Among 14 crystals of space group I4/mmm, a crystal with an effective electron mass of 0.34 mₑ, within 0.01 mₑ, is sought. Candidates are calculated one after the other with r2SCAN in the unnamed plane-wave code.

The following table lists the band gap of the candidates, taken from earlier calculations.

```
candidate	band gap (eV)
Mg3Zn2O5	2.833
MgPb2Te2Se	1.021
Rb3Na2Br5	4.555
CaSe2	0.595
K2La2Si3O10	3.325
Ba2SrCaTi4O12	2.227
BaSrZrSnO6	3.234
Y2NiO4	1.085
Na2La2Si3O10	3.383
Sr3Hf2O7	4.279
Sc4AlN5	0.435
SrCu2S2	1.358
YSc2InN4	1.030
Ba4Zr2SnPbO12	1.760
```

In choosing candidates, use is made of earlier results for crystals of space group I4/mmm, in which a larger effective electron mass was mostly found where the band gap was larger.

A first calculation was made for Sr3Hf2O7, giving 0.52 mₑ.

That is too high, so the next candidate should have a smaller band gap: K2La2Si3O10, with a band gap of 3.325 eV. It gives 0.47 mₑ.

According to a straight line through the last two results, a band gap of about 0.845 eV is needed. The nearest remaining candidate, MgPb2Te2Se (1.021 eV), gave 0.22 mₑ.

Drawing a straight line through the last two results gives a band gap of about 2.127 eV for the target. Among those left, Ba2SrCaTi4O12 (2.227 eV) is nearest, and it yielded 0.62 mₑ.

A straight line through the last two results puts the target at a band gap of about 1.383 eV. Of the remaining candidates, SrCu2S2 comes nearest (1.358 eV), and it gave 0.34 mₑ.

The result matches the target, 0.34 mₑ, and this crystal is accepted. The search is completed after five runs.